**Mean nearest-neighbour distance as a criterion for choosing among crystals that contain cadmium**

Among 14 crystals that contain cadmium, one is sought whose mean nearest-neighbour distance equals 2.442 Å to within 0.030 Å. Candidates are calculated in turn with PET-MAD-S 1.6+D3(BJ), using UPET.

The mean atomic mass is already known for each candidate and is listed below:

<table>
<tr><th>candidate</th><th>structure</th><th>mean atomic mass (u)</th></tr>
<tr><td>Li2MgCdF6</td><td>P4/mmm</td><td>26.5</td></tr>
<tr><td>Mg3Zn2CdO6</td><td>Pm</td><td>34.3</td></tr>
<tr><td>Cd3Pb2SeS4</td><td>Imm2</td><td>95.9</td></tr>
<tr><td>ZnCd5Te6</td><td>R3</td><td>116.1</td></tr>
<tr><td>Cs3Cd2PbF9</td><td>P-3m1</td><td>66.8</td></tr>
<tr><td>K4CdAs2</td><td>R-3m</td><td>59.8</td></tr>
<tr><td>MgCdTe2</td><td>P-4m2</td><td>98.0</td></tr>
<tr><td>Cd3Hg2SeS4</td><td>I-4m2</td><td>94.6</td></tr>
<tr><td>CdPbSe2</td><td>P3m1</td><td>119.4</td></tr>
<tr><td>BaCd2SeC</td><td>P3m1</td><td>90.6</td></tr>
<tr><td>In2CdSe4</td><td>Aem2</td><td>94.0</td></tr>
<tr><td>Cd5Se4S</td><td>I-4m2</td><td>91.0</td></tr>
<tr><td>Mg2Cd2HgS5</td><td>R3m</td><td>63.4</td></tr>
<tr><td>MgCdS2</td><td>P3m1</td><td>50.2</td></tr>
</table>

Within crystals that contain cadmium, earlier calculations show that a larger mean nearest-neighbour distance mostly accompanies a higher mean atomic mass. Candidates are chosen with this in mind.

The first candidate is BaCd2SeC, for which the mean nearest-neighbour distance comes out as 2.560 Å.

Being too high, this result points to a crystal with a lower mean atomic mass. The choice falls on Mg2Cd2HgS5 (63.4 u), which yields 2.483 Å.

The last two results, joined by a straight line, suggest a mean atomic mass of about 48.9 u. Among the candidates not yet calculated, MgCdS2 (50.2 u) is closest. It gives 2.464 Å.

The search thus ends with this crystal, whose value matches the target of 2.442 Å within the tolerance.